**Search over strain along [0001] under uniaxial stress for a target mean nearest-neighbour distance in Hg (P6/mmm)**

We want to know the strain along [0001] under uniaxial stress at which Hg (P6/mmm) has a mean nearest-neighbour distance of 3.1734 Å, to within 0.0010 Å. The runs below were done with r2SCAN in VASP 6.6.1. Calculations are available only at the following settings: -1.6, -0.8, 0, +0.8 and +1.6 %.

Starting at 0 %, we obtain 3.1640 Å. We know that stretching a crystal usually moves its atoms apart. With the value too low, the next run uses +1.6 % and gives 3.1739 Å. Since this is within the tolerance, the search is complete. Between the runs, the value should pass exactly 3.1734 Å at about +1.519 %, judging by interpolation.